The task is to find a crystal with a surface energy of 2.06 J/m², within 0.07 J/m². There are 10 films with (10-10) faces to choose from. We calculate them one by one with PET-OMat-S in UPET 0.3.1. We already have the mean nearest-neighbour distance for all candidates from earlier calculations. They are listed below.

| candidate | crystal structure | film | mean nearest-neighbour distance (Å) |
|---|---|---|---|
| Mg2Zn(10-10) | P-62m | 9.3 Å | 2.80 |
| TiCrC2(10-10) | R-3m | 3.4 Å | 1.97 |
| Zr2HfN3(10-10) | P-3m1 | 11.0 Å | 2.18 |
| TiGaNi(10-10) | P-62m | 17.4 Å | 2.49 |
| Cu5Pt(10-10) | P-3m1 | 9.0 Å | 2.51 |
| Co3IrRu2(10-10) | P-3m1 | 6.8 Å | 2.48 |
| CuSn(10-10) | NiAs type | 14.6 Å | 2.61 |
| Ni(10-10) | hcp | 4.2 Å | 2.41 |
| Y2In(10-10) | P6_3/mmc | 9.2 Å | 3.15 |
| CoAuAs2(10-10) | P-3m1 | 10.0 Å | 2.42 |

We choose the next candidate with a rule from earlier results. For films with (10-10) faces, the surface energy is mostly lower when the mean nearest-neighbour distance is larger.

The first candidate is CoAuAs2(10-10). Its surface energy comes out as 0.57 J/m².

Too low. We need a smaller mean nearest-neighbour distance, so we take TiCrC2(10-10) (1.97 Å). It gives 2.47 J/m².

Linear estimate puts the mean nearest-neighbour distance at about 2.07 Å, so Zr2HfN3(10-10) (2.18 Å) is next. It gives 2.27 J/m².

A linear estimate through the two most recent results gives a mean nearest-neighbour distance of about 2.40 Å. Of the candidates still available, Ni(10-10) lies nearest at 2.41 Å, and its result is 2.05 J/m².

It is within the tolerance, so the search ends with this crystal.